Here the share of Y replaced by Lu is varied until the calculated shear modulus of YN (rock salt) lies within 2.00 GPa of 136.54 GPa. All runs use PET-MAD-S 1.6 in UPET 0.3.1. Calculations are limited to a fixed set of settings, namely 0, 25, 50 and 100 %.

The first run, at 0 %, gives 120.54 GPa. With the starting setting at the edge of what is available and its result below the target, the search can only proceed in one direction. It moves to 25 %, where the calculation returns 127.22 GPa. Drawing a straight line through the two most recent results puts the target near 60 %, so the next run uses the closest available setting, 50 %, and obtains 135.59 GPa. The result is within the tolerance, so the workflow accepts it and stops the search.